A screen of films with (110) faces by electron affinity

We look for a crystal with an electron affinity of 4.9 eV, allowing 0.1 eV, among 11 films with (110) faces. One candidate at a time is calculated with r2SCAN in VASP 6.6.1. Before these calculations, the structures had been relaxed with another method, PBE. For each candidate, the band gap is already known from previous calculations:

```
candidate,crystal structure,film,band gap (eV)
ZnO(110),rock salt,10.7 Å,0.261
Si4SO7(110),–,"12 Å, S at the surface",3.556
Si(110),diamond,"13.6 Å, H-capped",1.151
CdS(110),zinc blende,16.7 Å,1.780
MgHfN2(110),I-42d,8.6 Å,1.637
BaCl2(110),fluorite,15.5 Å,5.533
HgTe(110),zinc blende,11.8 Å,0.555
Al2O3(110),C2/m,8.6 Å,3.840
Rb2BrCl(110),P4/mmm,5.8 Å,4.696
K2SiBrF5(110),–,"12 Å, Br at the surface",2.281
Sc3In2N5(110),I4/mmm,6.9 Å,0.950
```

Within films with (110) faces, the electron affinity has mostly been smaller where the band gap is larger, according to earlier results. This rule, limited to films with (110) faces, steers the choice of candidates.

The first candidate is MgHfN2(110), with an electron affinity of 2.4 eV. Since the result lies below the target, we turn to a crystal with a smaller band gap. This is ZnO(110), at 0.261 eV, and it gives 4.9 eV. That is within the tolerance of the target, and this crystal is the one we wanted.